## Setting the lattice parameter b of HfSn2Se6 (single layer) by varying the share of Se replaced by Te

The aim here is to find the share of Se replaced by Te at which the lattice parameter b of HfSn2Se6 (single layer) comes to 21.2260 Å, within 0.0700 Å. Each step is a PET-MAD-S 1.6 calculation run in UPET 0.3.1. Calculations are available only at 0, 16.7, 50 and 83.3 %, so the answer has to be one of these settings.

At 16.7 %, the starting point, the result is 20.2343 Å. This is too low, and a single run does not tell us which way to move, so a second run is made at 83.3 %. It gives 21.2579 Å. The result is therefore acceptable and no further runs are needed. Interpolation between the calculated points puts the setting for exactly 21.2260 Å at about 81.2 %.